### Search over biaxial strain in the (001) plane for the band gap of MgSiAs2 (I-42d)

The aim was a band gap of 1.060 eV for MgSiAs2 (I-42d), with a tolerance of 0.030 eV, reached by varying the biaxial strain in the (001) plane. All runs were done in VASP 6.6.1 at the LDA level. Runs were available for -3, -1.5, 0, +1.5 and +3 %, and only for these.

The search began at +3 %, which gave 0.801 eV.

With the first run at the end of the range and its value too low, only one direction was left to search. The run at +1.5 % followed and returned 0.917 eV.

The straight line through the last two points crossed the target at about −0.3 %. At 0 %, the nearest setting, the result was 1.049 eV.

This lay close enough to 1.060 eV, and the search was ended after three runs.